Selecting from crystals of space group P3m1 that contain sulfur by band gap

Among 11 crystals of space group P3m1 that contain sulfur, we look for a band gap of 1.0 eV, to within 0.1 eV, running HSE06 in VASP for one candidate after another. Structures used here were relaxed beforehand with PBE.

Already known for every candidate is its mean atomic mass, given here.

| candidate | mean atomic mass (u) |
|---|---|
| NaLiSO | 19 |
| Cd4Te2SeS | 102 |
| Zn3TeSeS | 72 |
| Zn2HgTe2S | 103 |
| MgHgS2 | 72 |
| ZnHg2S3 | 94 |
| KLiSO | 24 |
| CdPbS2 | 96 |
| BeCd3Se2S2 | 71 |
| RbLiSO | 35 |
| CsLiSO | 47 |

For crystals of space group P3m1 that contain sulfur, a higher mean atomic mass has mostly gone with a smaller band gap in earlier results. The choice is guided by that. First up: RbLiSO, with a band gap of 2.0 eV. Above target, so the search moves to a higher mean atomic mass: ZnHg2S3 at 94 u gives 1.0 eV. This is the crystal that was looked for. It meets 1.0 eV, and the search needed two runs.